Goal: find the biaxial strain in the (001) plane at which the density of ZrTiV2N4 (P2/m) reaches 6.42 g/cm³, within 0.01 g/cm³. Calculations with MACE-MPA-0 in MACE are used to answer this. Available settings for the runs: -2.4, -1.2, 0, +1.2 and +2.4 %, and no others.

A first run is made at 0 % and gives 6.34 g/cm³. With the value too low and the fact that stretching a crystal usually lowers its density, -1.2 % is the next setting to run. It yields 6.41 g/cm³. This meets the tolerance. Search finished.